## Target density of Sc5PN4 (R-3m): determination of the biaxial strain in the (11-20) plane

Target: a density of 3.992 g/cm³ for Sc5PN4 (R-3m), within 0.010 g/cm³, set by biaxial strain in the (11-20) plane. Runs use MACE-MPA-0 in MACE. Runs can be performed at 0, +1.5, +3 and +4.5 % and at no other setting.

A first run at 0 % yields 4.078 g/cm³. So far the value is too high, and stretching a crystal usually lowers its density. This points to +3 %, which gives 3.903 g/cm³. By a straight line through the last two results, the target lies at about +1.5 %. Run at the nearest setting, +1.5 %: 3.990 g/cm³. The target 3.992 g/cm³ is met within the tolerance, which ends the search after three runs.

The runs are given below in the sequence in which they were performed.

```
strain (%)  density (g/cm³)
0                     4.078
3                     3.903
1.5                   3.990
```